Biaxial strain in the (111) plane as a control of the volume per atom in BaS (rock salt)

This section locates, by PBE calculations in VASP 6.6.1, the biaxial strain in the (111) plane for which the volume per atom of BaS (rock salt) equals 32.9 Å³ within 0.1 Å³. Calculations are available only at -1.5, -0.75, 0, +0.75 and +1.5 %.

The calculation at 0 %, the starting point, gives 33.2 Å³.

It is known that stretching a crystal usually gives it more volume. As the result was too high, the search moved to -0.75 % and obtained 32.9 Å³. With this, the search for 32.9 Å³ is complete after two runs.